The aim is to find, among 8 crystals that contain magnesium, one with an effective electron mass of 0.085 mₑ ± 0.008 mₑ. Candidates are calculated one by one with PBE in SIESTA 5.4.2.

Earlier calculations give the band gap for each candidate. These values are listed below.

| candidate | structure | band gap (eV) |
|---|---|---|
| MgZnO2 | Pmn2_1 | 1.9 |
| MgZn3O4 | Amm2 | 1.4 |
| Mg6As3P | R-3m | 0.4 |
| Mg2Cd4SeS5 | P3m1 | 1.6 |
| Mg4Bi2O9 | P-3c1 | 1.1 |
| K2MgO2 | Immm | 1.1 |
| Mg3P2O8 | R-3m | 4.3 |
| Mg2SiO4 | spinel | 4.5 |

In earlier results for crystals that contain magnesium, band gap and effective electron mass mostly rise together. We pick candidates with this in mind.

1. The search begins with MgZnO2. The calculated effective electron mass is 0.263 mₑ.
2. The value is above the target, so we pick a smaller band gap. Mg6As3P has 0.4 eV and gives 0.083 mₑ.

This meets the target of 0.085 mₑ. The search ends here.